**Finding a crystal with a chosen density among crystals of the CdI2 type**

Among 14 crystals of the CdI2 type, the aim is to find one whose density is 4.31 g/cm³, within 0.40 g/cm³. Each candidate is calculated in turn with HSE06 using the unnamed code. The mean atomic mass of each candidate is already known and is listed below:

| candidate | mean atomic mass (u) |
|---|---|
| AsTe2 | 110.04 |
| Cu2Ru | 76.05 |
| BaSn2 | 124.92 |
| Cu2Ir | 106.44 |
| Cu2Rh | 76.67 |
| V2C | 37.96 |
| BaPb2 | 183.91 |
| Ti2N | 36.58 |
| BaSi2 | 64.50 |
| Zr2C | 64.82 |
| Zr2N | 65.48 |
| NiTe2 | 104.63 |
| Ta2C | 124.64 |
| Ti2C | 35.91 |

The choice is guided by a trend seen in earlier results for crystals of the CdI2 type: those with a higher mean atomic mass mostly show a higher density.

The calculation for Zr2N, the first candidate, gives 6.67 g/cm³. To bring the value down, a crystal with a lower mean atomic mass is chosen: Ti2C, at 35.91 u. It gives 4.56 g/cm³. That matches the target of 4.31 g/cm³, and the search stops with this crystal.